Finding the biaxial strain in the (010) plane for a target strain normal to the plane in Mn5Ir2Mo (Amm2)

The goal is the biaxial strain in the (010) plane at which Mn5Ir2Mo (Amm2) has a strain normal to the plane of 1.36 %, to within 0.10 %. Runs use PBEsol in GPAW. Settings available for runs: -1.6, -0.8, +0.8 and +1.6 %. Intermediate values are not covered.

A first run at +0.8 % yields -0.55 %. So far the result is too low. It is known that a crystal that is stretched in a plane usually gets thinner across it, so -0.8 % is the next setting to try. It gives 0.61 %. The last two runs, joined by a straight line, point to about -1.83 %. The closest setting we can use is -1.6 %, giving 1.33 %. With this result inside the tolerance, the search is complete.